Calculations with PET-MAD-S 1.6 in UPET 0.3.1 serve to establish the pressure at which GeSe2 (I-42d) attains a change in volume per atom of -9.3 %, within 0.6 %. The available runs are restricted to the settings 2, 4, 6 and 8 GPa.

At 6 GPa, the first run yields -18.3 %.

The value is too low, but one run alone does not indicate the direction of change, so a second run follows at 2 GPa, giving -9.0 %. This meets the target within the tolerance, and the search is concluded.